We looked for a crystal among 12 crystals that contain cobalt whose density is 12.259 g/cm³, with a tolerance of 0.300 g/cm³. Each candidate was calculated in turn with SCAN in VASP.

We already have the mean atomic mass for all candidates. It is given in the following table.

| candidate | structure | mean atomic mass (u) |
|---|---|---|
| CoCu2 | fluorite | 62 |
| Al2Co | antifluorite | 38 |
| Co2NiPtSi2Ge2 | Pmm2 | 72 |
| FeCo | Cmmm | 57 |
| FeCo3 | Cmmm | 58 |
| Hf2Co | antifluorite | 139 |
| TaCo6Mo | P-6m2 | 79 |
| Al8Co3Ru5 | Pmmm | 56 |
| Co3NiSi8 | Pm-3m | 38 |
| VCo2PtSi2 | P2_1/m | 70 |
| V2Co | antifluorite | 54 |
| CoPtO2 | R-3m | 72 |

Earlier results for crystals that contain cobalt show that those with a higher mean atomic mass mostly have a higher density. We used this to guide which candidate to try.

The first candidate is Al8Co3Ru5, and its density comes out as 7.512 g/cm³. The result is too low. TaCo6Mo, with a mean atomic mass of 79 u, is a candidate with a higher mean atomic mass, and it gives 11.610 g/cm³. Since this is too low, the next candidate should have a higher mean atomic mass. We chose Hf2Co (139 u) and got 12.309 g/cm³. This crystal fits the target of 12.259 g/cm³, and the search ends after three runs.